### Finding the uniaxial strain along z at which Mg2Si (Fm-3m) reaches a chosen shortest interatomic distance

We want to find the uniaxial strain along z at which Mg2Si (Fm-3m) has a shortest interatomic distance of 2.749 Å, within 0.002 Å. The runs are done with PBEsol, using the unnamed plane-wave code. We should keep in mind that runs can only be made at the following settings: 0, +0.6, +1.07, +2.73, +3.63 and +5.96 %.

At +0.6 %, the starting point, the result is 2.745 Å. The value so far is too low. Since stretching a crystal usually moves its atoms apart, the next setting should lie on the side this indicates, and so we take +3.63 %, which gives 2.773 Å. If we draw a straight line through the last two points, it meets the target near +1.03 %. We take +1.07 %, the closest setting we have, and obtain 2.749 Å. That meets the tolerance, and we can stop after three runs.